From a pool of 11 crystals of space group C2/m, one candidate at a time is calculated with HISS in the unnamed plane-wave code, with the goal of finding a band gap of 4.585 eV to within 0.200 eV. The table below gives the mean nearest-neighbour distance of each candidate, taken from previous calculations.

| candidate | mean nearest-neighbour distance (Å) |
|---|---|
| Nb2O5 | 1.8380 |
| AlGa2Au3O6 | 1.9713 |
| Ti2NiS4 | 2.3329 |
| LaYO3 | 2.2929 |
| Y2Sc2InN5 | 2.2630 |
| GdGaO3 | 2.0079 |
| Co2NiCuSn4 | 2.5388 |
| AlGa2Ag3O6 | 1.9733 |
| Pd3PtSi8 | 2.3817 |
| SnPb3Te4 | 3.2068 |
| AlGa2Cu3O6 | 1.8755 |

In the case of crystals of space group C2/m, earlier work shows that a larger mean nearest-neighbour distance is largely associated with a smaller band gap, and the search is steered accordingly. The initial calculation, for AlGa2Cu3O6, returns a band gap of 3.837 eV. The result is below the target, so Nb2O5, with a smaller mean nearest-neighbour distance of 1.8380 Å, is calculated next and gives 4.558 eV. This crystal thus satisfies the target, and the search ends after two runs in total.